The search covers 13 crystals with the zinc-blende structure, and ends when a candidate with a Fermi velocity of 3.6 ×10⁵ m/s, within 0.2 ×10⁵ m/s, is found. Each rev-vdW-DF2 calculation is done in VASP. Each candidate's mean nearest-neighbour distance is already known from earlier work and is given in the table below.

| candidate | mean nearest-neighbour distance (Å) |
|---|---|
| GeSe | 2.73 |
| NiSe | 2.30 |
| YCl | 2.67 |
| CO | 1.88 |
| HgF | 2.43 |
| CuSe | 2.37 |
| HS | 1.90 |
| BiI | 3.24 |
| FeSe | 2.27 |
| CuS | 2.25 |
| GaTe | 2.85 |
| MnTe | 2.73 |
| AsS | 2.57 |

Candidates are picked using a trend seen in earlier results for crystals with the zinc-blende structure, where a larger mean nearest-neighbour distance mostly goes with a lower Fermi velocity. The first calculation, for AsS, gives a Fermi velocity of 6.8 ×10⁵ m/s. Too high, so BiI is chosen next for its larger mean nearest-neighbour distance of 3.24 Å. Its result is 3.5 ×10⁵ m/s. The search is complete after two runs, as this is the crystal sought.